### Matching a target elastic constant C12 among crystals that contain germanium

Which of 8 crystals that contain germanium has an elastic constant C12 of 21 GPa, within 3 GPa? The elastic constant C12 is calculated with WC in GPAW, one candidate at a time.

From previous calculations, the mean nearest-neighbour distances of the candidates are:

| candidate | structure | mean nearest-neighbour distance (Å) |
|---|---|---|
| Si3Ge | P-4m2 | 2.3704 |
| SrGe2PbO6 | Fm-3m | 2.0741 |
| Mg2Ge | antifluorite | 2.7599 |
| BaGe2PbO6 | Fm-3m | 2.1033 |
| GeSn | zinc blende | 2.6472 |
| SiGe | zinc blende | 2.4057 |
| TaGe | rock salt | 2.6059 |
| HfNiGe | half-Heusler | 2.5130 |

The choice is guided by a trend seen earlier for crystals that contain germanium. Those with a larger mean nearest-neighbour distance mostly show a lower elastic constant C12.

First calculated: Si3Ge, giving 32 GPa. Too high, so a larger mean nearest-neighbour distance is wanted next. SiGe, with 2.4057 Å, gives 54 GPa. SiGe does not follow the rule of thumb: its result is further from the target. Other factors besides mean nearest-neighbour distance play a part, so we go on. Since the value lies above the target, we take TaGe, whose mean nearest-neighbour distance is larger at 2.6059 Å. Its result is 46 GPa. That is above the target, so the next candidate has a larger mean nearest-neighbour distance: Mg2Ge, at 2.7599 Å. It gives 23 GPa. This crystal is the one that was looked for, so the search stops here.